# Choosing the thickness of a film with (110) faces for a desired work function in SrZn2Ag (P4/mmm)

This section determines the thickness of a film with (110) faces for which SrZn2Ag (P4/mmm) attains a work function of 3.03 eV, to within 0.01 eV, using r2SCAN calculations in the unnamed plane-wave code. For this question, the available settings are 4.9, 7.3, 9.7 and 12.1 Å. Runs at any setting in between cannot be made.

As a starting point, a run at 12.1 Å yields 2.92 eV. The search began at one of the two extreme settings, and the value obtained there was too low. This leaves only the settings on a single side as options, and 9.7 Å was run next. It gave 2.93 eV. The change was in the right direction, though too small, and the setting is therefore taken further, to 7.3 Å. The result is 3.01 eV. The last step went in the right direction but not far enough, so the next run is made further on, at 4.9 Å. It gives 3.03 eV. This is within the tolerance, and the search ends here after four runs.

All runs described in this section appear in the following table, listed in the sequence in which they were made.

```
thickness (Å)  work function (eV)
12.1                         2.92
9.7                          2.93
7.3                          3.01
4.9                          3.03
```